### Identifying a crystal with a given maximum zone-centre phonon frequency without LO shift among crystals of three elements

The task is to find, among 12 crystals of three elements, a crystal whose maximum zone-centre phonon frequency without LO shift is 564 cm⁻¹, within 10 cm⁻¹. Each candidate is calculated in turn with PBEsol+D3 as implemented in SIESTA. Earlier calculations provide the mean nearest-neighbour distance for every candidate. These values are collected below.

| candidate | structure | mean nearest-neighbour distance (Å) |
|---|---|---|
| MgSn3O4 | I4mm | 2.0987 |
| LiHgAs | half-Heusler | 2.6961 |
| Mg3PbF8 | Pm-3m | 2.2344 |
| NaClO3 | P2_1/m | 1.6980 |
| BaBrF | P4/nmm | 2.8713 |
| Cd2PbS3 | I-4m2 | 2.5569 |
| GaAlAs2 | R3m | 2.4569 |
| LiZnP | half-Heusler | 2.4425 |
| Al2BiSb | R3m | 2.6893 |
| Hg4TeSe3 | P-43m | 2.6611 |
| Al2SbP | P3m1 | 2.4523 |
| Rb4HCl3 | P4/mmm | 3.1543 |

Among crystals of three elements, a larger mean nearest-neighbour distance has mostly gone together with a lower maximum zone-centre phonon frequency without LO shift in earlier results, and the choice of candidates is guided by this.

A first calculation for Cd2PbS3 yields 293 cm⁻¹. Because this is too low, the search moves to MgSn3O4, a crystal with a smaller mean nearest-neighbour distance of 2.0987 Å. Its result is 558 cm⁻¹. This crystal is therefore the one that was sought, and the search ends after two runs.